The task is to find, among 15 antimony-doped crystals, a crystal with a change in volume per atom of 1.639 % to within 0.090 %. Each candidate is calculated in turn with PET-OMAD-S in UPET 0.3.1. The distance to the site's neighbours of each candidate is known from earlier calculations and is listed in the following table.

```
candidate	crystal structure	defect	mean distance to neighbours (Å)
Ta2O2F3	C2/c	Sb-doped, cell of 28 atoms	2.44
Ge11Sn5	Pmm2	Sb-doped, cell of 32 atoms	2.69
Ge6SnC	P3m1	Sb-doped, cell of 32 atoms	2.34
TiSi3C4	P3m1	Sb-doped, cell of 32 atoms	2.08
TaN	WC type	Sb-doped, cell of 36 atoms	2.38
HfSnTe2S2	Imma	Sb-doped, cell of 24 atoms	2.95
TiTaCN	P4/mmm	Sb-doped, cell of 32 atoms	2.20
RuO2	P4_2/mnm	Sb-doped, cell of 24 atoms	2.01
SiGe3	P6_3mc	Sb-doped, cell of 32 atoms	2.63
CuAg5Sn2	Pm	Sb-doped, cell of 32 atoms	2.95
PdSe	P4_2/m	Sb-doped, cell of 32 atoms	2.72
Ge7Sn	R3m	Sb-doped, cell of 32 atoms	2.66
Si5Ge3	R3m	Sb-doped, cell of 32 atoms	2.58
MoP	WC type	Sb-doped, cell of 36 atoms	2.59
TiS2	I4_1/amd	Sb-doped, cell of 24 atoms	2.57
```

For antimony-doped crystals, earlier results indicate that the change in volume per atom is mostly smaller where the distance to the site's neighbours is larger, and the search made use of this.

Starting with Sb-doped Ge11Sn5, the calculated change in volume per atom is 0.527 %.

Since the result lies below the target, we turn to a crystal with a smaller distance to the site's neighbours, namely Sb-doped Ta2O2F3 (2.44 Å), which yields 1.396 %.

A straight line through the last two results puts the target at a distance to the site's neighbours of about 2.37 Å. Of the remaining candidates, Sb-doped TaN comes closest (2.38 Å), and it gives 1.592 %.

This is the crystal that was sought, and the search ends here.